## The lattice parameter b of TaWN2 (Pmm2) as a function of share of N replaced by C

To establish the share of N replaced by C that gives TaWN2 (Pmm2) a lattice parameter b of 8.692 Å, within 0.002 Å, a series of r2SCAN+rVV10 calculations is run in the unnamed code. Calculations are available only at 0, 4.17, 8.33 and 16.67 %.

At 16.67 %, the starting point, the calculation gives 8.715 Å.

A value that is too high at the very edge of the range leaves only one direction open. Accordingly, 4.17 % is tried next, with a result of 8.682 Å.

A straight line through the two most recent results suggests the target near 8.0 %. The closest available setting is at 8.33 %, and there the value is 8.693 Å.

The result meets the target of 8.692 Å within the tolerance, so the search stops after three runs.